The task: find, among 12 crystals that contain silicon, a crystal whose elastic constant C11 is 444 GPa within 10 GPa. We run PET-OMAD-S+D3(BJ) in UPET, one candidate at a time.

For each candidate, the volume per atom is already known from earlier calculations, as listed here.

\begin{tabular}{lrr}
\hline
candidate & structure & volume per atom (Å³) \\
\hline
TiSiC2 & P6\_3mc & 11.386 \\
Si5SnC6 & P31m & 10.938 \\
SiGe5N8 & R-3m & 9.481 \\
NaAlSi2N4 & I-4 & 10.225 \\
Mg4SiSn3N8 & P3m1 & 12.851 \\
Zr2SiN4 & I-42d & 12.202 \\
Si5GeC6 & P3m1 & 10.414 \\
Si3Ge3N8 & R-3m & 8.920 \\
Zn2SiGeAs4 & I-4 & 21.213 \\
ZrSiC2 & R3m & 12.941 \\
ZnSiN2 & P3m1 & 10.255 \\
Si5PbC6 & P31m & 11.170 \\
\hline
\end{tabular}

For crystals that contain silicon, earlier results point to a pattern: when the volume per atom is larger, the elastic constant C11 is mostly lower. We choose candidates with that in mind.

First up is Mg4SiSn3N8, which gives 227 GPa. Since that is too low, we choose Si3Ge3N8, with a smaller volume per atom of 8.920 Å³, and obtain 587 GPa. The linear estimate from the last two results is a volume per atom of about 10.481 Å³. Of those left, Si5GeC6 is nearest at 10.414 Å³: 463 GPa. A straight line through the last two results puts the target at a volume per atom of about 10.643 Å³. The nearest remaining candidate is Si5SnC6, at 10.938 Å³, and it gives 439 GPa. That is close enough to 444 GPa. This crystal is the answer, and the search took four runs.